### Finding the pressure that gives RuPbO3 (cubic perovskite) a set density

Unnamed-code calculations with PBE guide the search. The target is a density of 9.72 g/cm³ for RuPbO3 (cubic perovskite), within 0.03 g/cm³. We vary the pressure. We can run the calculation only at 0, 2.5, 5, 7.5 and 10 GPa.

At 10 GPa the calculation gives 9.84 g/cm³.

Our current result is too high. Because pressure raises the density, we choose 7.5 GPa next. That run gives 9.71 g/cm³.

That is close enough to 9.72 g/cm³, and we stop here after two runs.